Picking a crystal by its Debye temperature among crystals of space group I-4

Target: a Debye temperature of 245 K, with a tolerance of 20 K, from a pool of 10 crystals of space group I-4. We calculate candidates one by one with MACE-MPA-0 in MACE.

For all candidates the mean atomic mass is known in advance:

```
candidate    mean atomic mass (u)
Ge5SnN8                      42.4
BPO4                         17.6
Be2GeSnAs4                   63.6
AgPbBO4                      55.7
AlGa4P5                      46.1
AlCdCuHgSe4                  89.9
YTaSi2O8                     37.8
AlGa4As5                     68.0
Li2AlInTe4                   83.3
HfGe2SnO8                    47.5
```

For crystals of space group I-4, earlier results point to a pattern: when the mean atomic mass is higher, the Debye temperature is mostly lower. We choose candidates with that in mind. We start with HfGe2SnO8: 473 K. Since that is too high, we choose AlGa4As5, with a higher mean atomic mass of 68.0 u, and obtain 307 K. A linear estimate through the last two points suggests a mean atomic mass near 75.7 u. Li2AlInTe4, with 83.3 u, is the nearest candidate left, and it gives 179 K. After three runs, the picture is this: the rule points to a mean atomic mass somewhere from 68.0 u to 83.3 u, and we have no untried candidate inside that range. The nearest result came from AlGa4As5, with 307 K.